At which pressure does the Poisson's ratio of GaAs (zinc blende) reach 0.2757, within 0.0040? I answered this with PET-OMAD-S calculations in UPET. The only settings available for runs are 0, 2, 4 and 8 GPa.

I began with 0 GPa and got 0.2533.

The next run uses 2 GPa and gives 0.2784. I chose it because the first run, made at the extreme setting, gave a result that was too low, so only settings on one side were left.

That is close enough to 0.2757, so I ended the search here.